Target: mean nearest-neighbour distance of WSi2 (P6_222) equal to 2.592 Å, within 0.003 Å. The strain along [0001] under uniaxial stress needed is found from vdW-DF3-opt1 calculations in Quantum ESPRESSO 7.5. Runs are possible only at the following settings: -1, 0, +1 and +2 %.

Run 1, at 0 %: 2.575 Å. Because stretching a crystal usually moves its atoms apart, and the value obtained so far is too low, the search was moved to +2 %. This run gave 2.609 Å. The last two runs, joined by a straight line, put the target near +1.0 %. At +1 %, the nearest available setting, 2.592 Å is obtained. The value is within the tolerance, and the search was stopped here, after three runs.